# Target density of SrRuO3 (Cmcm): scan over pressure

This search looked for the pressure at which SrRuO3 (Cmcm) had a density of 7.048 g/cm³, within 0.040 g/cm³. All runs used PET-OMAD-S in UPET 0.3.1. Runs could be carried out only at 0, 5, 10 and 20 GPa.

Starting at 20 GPa, the calculation returned 7.361 g/cm³. So far the value had been too high. It is established that pressure raises the density, so 10 GPa was chosen for the next run, and it gave 7.024 g/cm³. The search ended at 10 GPa, where the result of 7.024 g/cm³ met the target. It had taken two runs. By interpolating between the runs, we estimated that exactly 7.048 g/cm³ lay at about 10.71 GPa.